The aim is to find the share of Zn replaced by Cd at which Zn3WN4 (Pmn2_1) has a band gap of 3.837 eV, within 0.090 eV. The runs use HSE06@PBE in GPAW. Structure relaxation was done earlier, with r2SCAN. Runs can be made at 0, 16.7, 66.7, 83.3 and 100 % only.

The search starts at 16.7 %. This gives 3.454 eV. This falls short of the target. A second run is needed to find the direction. At 66.7 %, the value is 2.519 eV.

The last step went the wrong way. The next run is at 0 %, on the other side. It gives 3.878 eV. This is close enough to the target. The search took three runs in all.